## Tuning the density of AlN (zinc blende) by share of Al replaced by Sc

The share of Al replaced by Sc required for AlN (zinc blende) to have a density of 3.463 g/cm³, within a tolerance of 0.009 g/cm³, is found through a series of LDA calculations in CP2K. Calculations are available only at the settings 0, 25, 50, 75 and 100 %.

The opening run is made at 0 % and gives 3.347 g/cm³. The value from the first run, made at the end of the available range, is too low. The search accordingly moves to the settings that remain on one side, beginning with 50 %, which gives 3.465 g/cm³.

The target of 3.463 g/cm³ is thereby met within the tolerance, and the search ends after two runs. Between the calculated points, the exact target of 3.463 g/cm³ corresponds to roughly 49.2 %.